Mean nearest-neighbour distance of Si5Ge3 (Pm) as a function of strain along [100] under uniaxial stress

This search seeks the strain along [100] under uniaxial stress at which the mean nearest-neighbour distance of Si5Ge3 (Pm) equals 2.3617 Å within 0.0006 Å, computed with Tersoff in LAMMPS. Calculations are available only at -2.4, -1.6, -0.8 and 0 %.

At -1.6 %, the result is 2.3666 Å. The result so far is too high. Given that stretching a crystal usually moves its atoms apart, -2.4 % is run next and yields 2.3621 Å. This satisfies the tolerance, and the search is complete after two runs.